Among 15 crystals of space group R-3m we look for a crystal whose shear modulus is 150.9 GPa to within 5.0 GPa. Each candidate is calculated separately with PET-OMat-S, using UPET. Earlier calculations have already determined the volume per atom of each candidate. These values are listed here.

| candidate | volume per atom (Å³) |
|---|---|
| Li2Mg4NiPt | 16.22 |
| Co2Ni2Ag | 12.32 |
| Y4MgScRh2 | 23.27 |
| CdPb3S4 | 25.40 |
| Ni2PtRu | 12.92 |
| Hf2SiC | 15.65 |
| K4SeS | 36.77 |
| LaLuH6 | 9.34 |
| Pb5Se3S2 | 28.81 |
| Pb5TeS4 | 28.61 |
| ScAl4Ga3N8 | 9.33 |
| CoCu4 | 11.59 |
| Hf4VN5 | 11.15 |
| CdPb3Se2S2 | 26.83 |
| NbVSi2 | 15.85 |

For crystals of space group R-3m, earlier results suggest that a larger volume per atom usually comes with a lower shear modulus, so the choice follows that trend.

The search begins with Pb5TeS4, and the result is 25.1 GPa. The value is too low. Moving to a smaller volume per atom, we calculate ScAl4Ga3N8, whose volume per atom is 9.33 Å³, and obtain 149.2 GPa. Its result lies within the tolerance, so this is the crystal that was looked for.